# The strain along [11-20] under uniaxial stress at which ReW3Se8 (P-6m2) reaches a target transverse strain

Using PBE+D3(BJ) in the unnamed plane-wave code, we determine the strain along [11-20] under uniaxial stress at which ReW3Se8 (P-6m2) attains a transverse strain of 0.22 %, to within 0.03 %. We compute this quantity only at -1.6, -0.8, +0.8 and +1.6 %.

Starting at +0.8 %, we obtain a value of −0.14 %. The value so far is too low. Since a crystal that is stretched in one direction usually shrinks across it, the next run uses −1.6 %, which gives 0.24 %. With this value inside the tolerance around the target of 0.22 %, the search concludes. Between the runs, an interpolation gives exactly 0.22 % at roughly −1.474 %.